The question is at which pressure the band gap of SnPbSeS (Amm2) reaches 0.54 eV, within 0.02 eV. Calculations with LDA in GPAW 26.7.0 with local orbitals answer it. The geometry of each crystal was relaxed beforehand, using r2SCAN. The calculations cover only the settings 0, 2, 4 and 6 GPa.

The search starts at 4 GPa. This gives 0.32 eV. This is below the target. A second run, at 2 GPa, is needed to find the direction. It gives 0.41 eV. A straight line through the last two points crosses the target at about -0.9 GPa. The run at 0 GPa, the nearest setting, gives 0.54 eV. The result is close enough to the target. The search took three runs.